This entry seeks a crystal with a longitudinal speed of sound of 8.62 km/s, within 0.10 km/s, among 12 crystals of space group R3. Each candidate is calculated in turn with SevenNet-0, using SevenNet.

For each candidate, the volume per atom has already been calculated. The values are as follows.

```
candidate   volume per atom (Å³)
ZrHf3WMoN6                  11.2
ScGa2InS6                   20.3
KNaBi2O6                    16.6
Ni3SeO6                     10.1
TaWMoP3                     15.0
Mg2HfSiO6                   10.3
ScGa3O6                     10.5
Mg2ZrSiO6                   10.4
AlInO3                      11.2
Zn2SiSnO6                   10.2
Mg2TiSiO6                    9.8
HfCd2SnO6                   13.0
```

Among crystals of space group R3, a larger volume per atom has mostly gone with a lower longitudinal speed of sound in earlier results, and the choice is guided by this.

TaWMoP3 is taken first. Its longitudinal speed of sound is 5.43 km/s. The result falls short of the target. The next candidate is therefore Mg2TiSiO6, whose volume per atom is smaller at 9.8 Å³, and it yields 8.63 km/s. This crystal meets the target within the tolerance and is the one sought, found after two runs.